## The band gap of SiGe (P3m1) as a function of strain along [11-20] under uniaxial stress

We look for the strain along [11-20] under uniaxial stress at which the band gap of SiGe (P3m1) reaches 1.170 eV, within 0.030 eV, using PBE0 in PySCF 2.15.1. All crystal structures used here come from an earlier relaxation with PBEsol. The available settings are 0, +1.2, +2.4 and +3.6 %, and runs are limited to these.

First, at 0 %: 1.685 eV. Starting from an extreme setting left just one direction open once the first value proved too high. Next in line is +1.2 %, which yields 1.540 eV. Linearly, the last two runs point to about +4.3 %. Running at +3.6 %, the nearest available, yields 1.151 eV. Since this falls within the tolerance, no further run is needed.